Picking a crystal by maximum zone-centre phonon frequency without LO shift among crystals of three elements

The goal is to find, among 14 crystals of three elements, a crystal whose maximum zone-centre phonon frequency without LO shift is 340 cm⁻¹ to within 10 cm⁻¹. The maximum zone-centre phonon frequency without LO shift was computed with PET-MAD-S 1.6 in UPET 0.3.1, candidate by candidate.

Earlier calculations give the following volume per atom for the candidates:

| candidate | structure | volume per atom (Å³) |
|---|---|---|
| K6NCl3 | Fm-3m | 35.42 |
| InAuS3 | C2/c | 22.16 |
| SrBi2O6 | P-31m | 16.02 |
| YIn2N3 | P-3m1 | 13.17 |
| W10Si5Ge | Fmm2 | 14.38 |
| Ti3NbSi4 | Pmmm | 14.80 |
| HfTiGe2 | P2_1/m | 17.16 |
| CdPbAs2 | P-4m2 | 29.91 |
| Hf3SiSe8 | C2/m | 24.07 |
| Al5As3P2 | Imm2 | 21.93 |
| CdPbP2 | R3m | 27.18 |
| Bi2SO2 | I4/mmm | 17.69 |
| SiSnC | Cm | 17.85 |
| Cu3Au5Sn8 | P2/m | 21.31 |

What helps here is that, in earlier results for crystals of three elements, a larger volume per atom has mostly come with a lower maximum zone-centre phonon frequency without LO shift. So the volume per atom can guide which one to check.

Hf3SiSe8 comes first, at 304 cm⁻¹.

Since the result is below the target, I picked a crystal with a smaller volume per atom, InAuS3 with 22.16 Å³, and got 334 cm⁻¹.

It's within the tolerance, so this is the one. Total: two runs.